### Selecting a crystal with a target band gap from crystals that contain silicon

This section seeks, among 8 crystals that contain silicon, a crystal whose band gap equals 0.879 eV to within 0.100 eV, with each candidate calculated in turn using PBEsol+D3(BJ) as implemented in SIESTA. Before these calculations were carried out, the crystal structures had been relaxed with a different method, PBE.

The search can draw on the mean atomic mass, known for every candidate and set out in the table below.

| candidate | structure | mean atomic mass (u) |
|---|---|---|
| Zn3SiO5 | P4/nmm | 33.80 |
| Hg3SiO5 | P4/nmm | 78.87 |
| Cd3SiO5 | P4/nmm | 49.48 |
| Na4SiGeS5O | Cm | 30.75 |
| SiGe3O8 | P3m1 | 31.16 |
| Si7SnC8 | R3m | 25.71 |
| SiGeO4 | P2_1 | 27.45 |
| SiO2 | P6_3/mmc | 20.03 |

For crystals that contain silicon, earlier results indicate that a higher mean atomic mass mostly comes with a smaller band gap. This relation is used to direct the search. The first candidate is Na4SiGeS5O, and its band gap is calculated to be 2.082 eV. The result lies above the target, so the next candidate should have a higher mean atomic mass. This is Cd3SiO5, whose mean atomic mass is 49.48 u, and it yields 0.863 eV. This crystal thus meets the target of 0.879 eV, which concludes the search.